## Searching germanium-doped crystals that contain arsenic for a wanted value of substitution energy

The target was a substitution energy of 1.11 eV, with a tolerance of 0.02 eV, and the candidates were 8 germanium-doped crystals that contain arsenic. Each run used PET-OMAD-S in UPET 0.3.1 and covered a single candidate.

The table below lists the change in volume per atom of each candidate, taken from earlier calculations.

| candidate | crystal structure | defect | change in volume (%) |
|---|---|---|---|
| Ga2SbAs | R3m | Ge-doped, cell of 28 atoms | -0.068 |
| AlGa2Sb2As | P3m1 | Ge-doped, cell of 24 atoms | -1.838 |
| TaNbAsP | Imm2 | Ge-doped, cell of 36 atoms | 0.071 |
| Al3SbAs2 | Imm2 | Ge-doped, cell of 30 atoms | 0.053 |
| Al4AsP3 | R3m | Ge-doped, cell of 32 atoms | 0.293 |
| Ga3Sb2As | P3m1 | Ge-doped, +3% biaxial strain in the (0001) plane, cell of 24 atoms | -0.953 |
| AlIn2Sb2As | Imm2 | Ge-doped, −4.5% biaxial strain in the (001) plane, cell of 30 atoms | 0.095 |
| AlInSbAs | P3m1 | Ge-doped, cell of 36 atoms | -0.776 |

The choice was guided by earlier results for germanium-doped crystals that contain arsenic: among them, a larger change in volume per atom mostly came with a higher substitution energy.

For the first candidate, Ge-doped TaNbAsP, the calculation gave 0.70 eV. The value lay below the target, so the search moved to a larger change in volume per atom. For Ge-doped Al4AsP3, with 0.293 %, the calculation gave 1.74 eV. According to a straight line through the two latest points, the target corresponded to a change in volume per atom near 0.159 %. We chose Ge-doped AlIn2Sb2As, whose change in volume per atom of 0.095 % came closest, and obtained 0.92 eV. The search was closed after three runs. Based on what had been computed and on the rule that steered the choice of candidates, a change in volume per atom between 0.095 % and 0.293 % was expected for the wanted crystal. No untried candidate fell between those bounds. The result nearest to the goal was 0.92 eV, obtained for Ge-doped AlIn2Sb2As.